Among 10 crystals of space group P-6m2, we look for one with a shear modulus of 36.3 GPa ± 1.0 GPa. Candidates are calculated one by one with PBEsol in VASP 6.6.1. The volume per atom of each candidate is known from earlier calculations and listed below.

<table>
<tr><th>candidate</th><th>volume per atom (Å³)</th></tr>
<tr><td>Fe2AsI</td><td>17.61</td></tr>
<tr><td>Al2CuPt</td><td>14.21</td></tr>
<tr><td>ScGaCu2O4</td><td>11.79</td></tr>
<tr><td>ZrTaN2</td><td>11.05</td></tr>
<tr><td>Sr2Au2AsP</td><td>23.32</td></tr>
<tr><td>BaAlSi</td><td>26.87</td></tr>
<tr><td>BaAlGe</td><td>27.49</td></tr>
<tr><td>BaAlSn</td><td>31.21</td></tr>
<tr><td>RbSr2AsI2</td><td>38.16</td></tr>
<tr><td>BaSrO2</td><td>18.22</td></tr>
</table>

Since earlier results for crystals of space group P-6m2 mostly pair a larger volume per atom with a lower shear modulus, the search is guided by the volume per atom.

1. First candidate: RbSr2AsI2, with 13.1 GPa.
2. Since the value is too low, the next candidate has a smaller volume per atom: BaAlSn, with 31.21 Å³. Result: 30.1 GPa.
3. A straight line through the last two results puts the target at a volume per atom of about 28.68 Å³. Of those left, BaAlGe (27.49 Å³) is nearest and gives 36.2 GPa.

The search is over: this is the crystal sought. Total: three runs.